We're looking among 8 crystals of space group P3m1 that contain nitrogen for one with a Debye temperature of 824.5 K, to within 20.0 K. We work through them one by one, using PBEsol in ABINIT. Here's the mean atomic mass of each candidate, which we already know:

```json
[
  {"candidate": "B2PN", "mean atomic mass (u)": 16.65},
  {"candidate": "ScInN2", "mean atomic mass (u)": 46.95},
  {"candidate": "YAlN2", "mean atomic mass (u)": 35.98},
  {"candidate": "YScN2", "mean atomic mass (u)": 40.47},
  {"candidate": "AlGaInN3", "mean atomic mass (u)": 42.26},
  {"candidate": "YScInN3", "mean atomic mass (u)": 48.45},
  {"candidate": "YGaN2", "mean atomic mass (u)": 46.66},
  {"candidate": "Al3P2N", "mean atomic mass (u)": 26.15}
]
```

For crystals of space group P3m1 that contain nitrogen, a higher mean atomic mass has mostly gone with a lower Debye temperature in earlier results, so that's a useful guide here.

We begin with YScN2 and get a Debye temperature of 457.8 K.

Since the result is below the target, we pick Al3P2N with its lower mean atomic mass of 26.15 u. That gives 558.7 K.

Too low. Next is B2PN, whose mean atomic mass is lower at 16.65 u, and it gives 1241.2 K.

Think of it as a window on mean atomic mass, from 16.65 u up to 26.15 u. The results so far, together with the rule behind the search, say the crystal for 824.5 K belongs in there. No candidate we still have untried is inside the window. Al3P2N is the closest, with 558.7 K.